# Finding the pressure that gives Pt2SiGe (P4/mmm) a chosen lattice parameter a

The pressure is adjusted until the lattice parameter a of Pt2SiGe (P4/mmm) lies within 0.0006 Å of 3.0004 Å. Each run uses PBE as implemented in GPAW. Each calculation must use one of the settings 0, 2, 4 and 8 GPa. Settings outside this list are not available.

The search begins at 0 GPa, which gives 3.0022 Å. The last result was too high. The correction follows from the fact that pressure usually shortens the lattice parameters. The next run was made at 4 GPa. This gave 2.9977 Å. A linear estimate from the last two results points to about 1.6 GPa. The run at 2 GPa, the closest available setting, gives 2.9992 Å. The target of 3.0004 Å lies between the results for 0 GPa and 2 GPa. These two settings are neighbours among those available. Neither result lies within the tolerance. The closer of the two is 2 GPa, with 2.9992 Å. A straight line between the two results reaches the target at about 1.2 GPa.

For reference, the following table gathers the runs in their original order.

| pressure (GPa) | a (Å) |
|---|---|
| 0 | 3.0022 |
| 4 | 2.9977 |
| 2 | 2.9992 |